Screening point defects in crystals that contain tellurium for a target change in volume per atom

Target: a change in volume per atom of −1.975 %, within 0.200 %, among 13 point defects in crystals that contain tellurium. Candidates are calculated sequentially with SevenNet-l3i5 in SevenNet 0.13.0.

Each candidate's distance to the site's neighbours has already been calculated. The values are summarised in the table below.

```
candidate   crystal structure                                                             defect  mean distance to neighbours (Å)
MgCd2Te3                 P3m1                                         Sb-doped, cell of 24 atoms                           2.7986
Cd3Hg2Te5                 R3m                                         Zn-doped, cell of 30 atoms                           2.7172
LaTe                rock salt                                          I-doped, cell of 32 atoms                           3.3077
Mg3Te2Se                I-4m2                                                           16.7% Mn                           2.6420
Ge3TeSeS                   Cm                                          P-doped, cell of 24 atoms                           2.4916
BaTe                rock salt                                         Sb-doped, cell of 32 atoms                           3.5047
HgTe              zinc blende                                                           12.5% Bi                           2.8719
Ga7Te10                   R32                                         Si-doped, cell of 34 atoms                           2.6003
GaCuTe2                 I-42d  Pb-doped, +2% biaxial strain in the (001) plane, cell of 32 atoms                           3.0287
Pb2TeSe                  C2/m                                         Al-doped, cell of 36 atoms                           2.9147
ZnCd2TeSe2               P3m1                                                           12.5% Bi                           2.8601
CdTe              zinc blende                                         Sn-doped, cell of 32 atoms                           3.0827
ThBaTe4                  C2/m                                          S-doped, cell of 36 atoms                           2.5053
```

The search draws on a trend seen in earlier results for point defects in crystals that contain tellurium, where a larger distance to the site's neighbours mostly comes with a larger change in volume per atom.

The calculation for S-doped ThBaTe4, the first candidate, yields a change in volume per atom of −1.038 %.

As the value exceeds the target, a crystal with a smaller distance to the site's neighbours is chosen next. This is P-doped Ge3TeSeS, at 2.4916 Å, and the result is −1.913 %.

That matches the target within the tolerance, and the search stops.